Search over biaxial strain in the (001) plane for a set mean nearest-neighbour distance of KZnF3 (cubic perovskite)

KZnF3 (cubic perovskite): which biaxial strain in the (001) plane gives a mean nearest-neighbour distance of 2.185 Å, to within 0.001 Å? Calculations with r2SCAN in VASP should answer this. The available settings are -0.5, 0, +0.5 and +1 %. No runs are possible between or beyond them.

Run 1, at +1 %, gives 2.196 Å. 0 % next, because the value is too high and stretching a crystal usually moves its atoms apart. Result: 2.193 Å.

The change was in the right direction but too small. Continued to -0.5 %, which gives 2.185 Å. This is close enough to 2.185 Å, so the search ends here, after three runs.